My aim in this section is to find the biaxial strain in the (110) plane at which Ba2TiSnO6 (P4/mmm) attains a volume per atom of 13.468 Å³, to within 0.040 Å³. The calculations were done with MACE-MPA-0, using MACE 0.3.16. Calculations are available only at the following settings: -2, -1, 0, +1 and +2 %.

I started the search at +2 %, where the value comes out as 14.196 Å³. The value so far is too high. Since stretching a crystal usually gives it more volume, I move to +1 %, which gives 14.010 Å³.

On a linear estimate from the last two runs, the target lies at about -1.9 %. The next run was therefore at -2 %, which is as close as the settings allow, and it gives 13.486 Å³. That is close enough to 13.468 Å³, and the search is complete.